Locating a crystal with a given density among crystals that contain fluorine

Among 10 crystals that contain fluorine, we look for one with a density of 5.28 g/cm³, within 0.10 g/cm³. Each candidate is calculated in turn, using PBEsol in VASP 6.6.1.

The table below gives the known mean atomic mass of each candidate.

\begin{tabular}{lrr}
\hline
candidate & structure & mean atomic mass (u) \\
\hline
CaMgF4 & P4/mmm & 23.40 \\
SnF3 & Fm-3m & 43.93 \\
LiPdF3 & P6\_3/mmc & 34.07 \\
PbF2 & CdI2 type & 81.73 \\
CdF2 & P6\_3mc & 50.14 \\
Y2CF2 & P-3m1 & 45.56 \\
LaYF6 & R-3 & 42.73 \\
MgGaF5 & Immm & 27.00 \\
LiF & CsCl type & 12.97 \\
Ba2IBrF2 & P4mm & 86.58 \\
\hline
\end{tabular}

The choice is guided by what earlier results show for crystals that contain fluorine, namely that a higher mean atomic mass mostly comes with a higher density.

For the first candidate, SnF3, the calculation gives 3.56 g/cm³. The result lies below the target. We therefore move to PbF2, with a higher mean atomic mass of 81.73 u, and obtain 7.07 g/cm³. Too high. The next candidate, CdF2, has a lower mean atomic mass (50.14 u) and gives 6.26 g/cm³. The result lies above the target. We therefore move to Y2CF2, with a lower mean atomic mass of 45.56 u, and obtain 5.26 g/cm³. Since the result lies within the tolerance, this is the crystal sought and no further candidates need checking.